**The biaxial strain in the (001) plane at which NaBr (rock salt) reaches a given volume per atom**

Let us ask at what biaxial strain in the (001) plane the volume per atom of NaBr (rock salt) equals 28.5 Å³, allowing a tolerance of 0.1 Å³. The answer comes from calculations with PW91, made in VASP. Calculations are available only at the following settings: 0, +1.5, +3 and +4.5 %.

The first run, at 0 %, gives 27.3 Å³. The value so far is too low. Since stretching a crystal usually gives it more volume, the next setting lies on the side that corrects this, and it is +1.5 %. It gives 27.9 Å³. The last two runs, joined by a straight line, point to roughly +3.0 %. At +3 %, the nearest available setting, the result is 28.5 Å³. This lies within the tolerance of the target, so the search ends after three runs.